**Matching a required defect formation energy within a set of point defects in crystals that contain selenium**

Here the search runs over 12 point defects in crystals that contain selenium. The aim is a defect formation energy of 2.603 eV, within 0.100 eV, and each candidate is calculated separately with PBEsol in GPAW. Earlier calculations give the maximum shift of a host atom of every candidate. These values are collected in the following table.

```
candidate   crystal structure                                                                 defect  max. shift of a host atom (Å)
Pb2SeS                   R-3m                                       S interstitial, cell of 29 atoms                          1.006
Se                     P3_121                                       H interstitial, cell of 28 atoms                          0.382
In2SeS                      –                              S-on-Se antisite, sheet, cell of 36 atoms                          0.029
YSe                    I4/mmm    Se vacancy, −2% biaxial strain in the (001) plane, cell of 31 atoms                          0.066
FeSbSe3                    R3                                      Cu interstitial, cell of 31 atoms                          0.307
Sn2SeS3                  Imm2                                     S-on-Se antisite, cell of 24 atoms                          0.026
Zn3SeS2                 I-4m2  Se vacancy, −1.5% biaxial strain in the (001) plane, cell of 29 atoms                          0.678
ZnCdSe2                 P-4m2                                           Se vacancy, cell of 31 atoms                          0.733
Ge3TeSeS                   Cm                                    Ge-on-Te antisite, cell of 24 atoms                          0.326
Al2TeSe                     –                             Te-on-Se antisite, sheet, cell of 36 atoms                          0.107
Na2Li2TeSe                R3m             Na vacancy (next to 6 Li, 3 Se and 1 Te), cell of 23 atoms                          0.597
SnSeS                     R3m                             Sn vacancy (site 2 of 2), cell of 23 atoms                          0.162
```

The choice is guided by what earlier results show for point defects in crystals that contain selenium: a larger maximum shift of a host atom usually comes with a higher defect formation energy.

1. The first candidate is the S-on-Se antisite in Sn2SeS3, whose defect formation energy comes out as −0.170 eV.
2. Since the value is too low, the next candidate is the Na vacancy in Na2Li2TeSe, with a larger maximum shift of a host atom of 0.597 Å. Its result is 2.472 eV.
3. A linear estimate from the last two results places the target near a maximum shift of a host atom of 0.625 Å. The closest candidate left is the Se vacancy in Zn3SeS2, with 0.678 Å. It yields 3.177 eV.

At this point the search ends without a match. The results so far, together with the rule that guided the search, indicate that the crystal we want should have a maximum shift of a host atom between 0.597 Å and 0.678 Å. None of the untried candidates falls in that range. The closest result came from the Na vacancy in Na2Li2TeSe, at 2.472 eV.